**Setting the strain normal to the plane of Al2Os (I4/mmm) by biaxial strain in the (001) plane**

We looked for the biaxial strain in the (001) plane that brings the strain normal to the plane of Al2Os (I4/mmm) to -1.04 % (tolerance 0.10 %), calculating with PBE in CP2K 2026.2. Only -1.6, -0.8, +0.8 and +1.6 % can be used as settings for the runs.

The first run, at -0.8 %, gives 0.57 %. The value so far is too high. Since a crystal that is stretched in a plane usually gets thinner across it, the next run uses +0.8 %, which gives -0.52 %.

Linearly, the target should lie near +1.56 %. The closest setting available is +1.6 %, and it gives -1.00 %. This is close enough to -1.04 %, and the search ends after three runs.